### Matching a desired ionisation energy within a set of sheets that contain bismuth

Which of 9 sheets that contain bismuth reaches an ionisation energy of 4.113 eV, within 0.030 eV? To answer this, I computed the ionisation energy of one candidate at a time with PBE+D4 in CP2K 2026.2. Earlier calculations provide the band gap for each of the candidates. These values are collected in the table below.

```
candidate	form	band gap (eV)
Bi2Te2Se	2 layers	0.546
BiSbTe3	2 layers	0.420
Bi4Te2Se3S	single layer	0.824
BiSbTe2Se	2 layers	0.460
Bi2S3	single layer	1.462
Bi2As2Te2SeS3	single layer	0.461
Bi2Te3	single layer	1.022
Bi2Se3	turned 180°, Se over Se	0.710
Bi2TeSe2	single layer	0.877
```

The choice of candidates was guided by earlier results for sheets that contain bismuth, in which a larger band gap was mostly accompanied by a higher ionisation energy.

1. The first candidate was Bi2Te3, for which I obtained an ionisation energy of 5.383 eV.
2. With the result too high, I selected BiSbTe2Se, which has a smaller band gap of 0.460 eV. It yielded 4.973 eV.
3. That is too high. Moving to a smaller band gap, I calculated BiSbTe3, whose band gap is 0.420 eV, and found 4.095 eV.

The crystal thus meets the criterion, and the search was complete after three runs.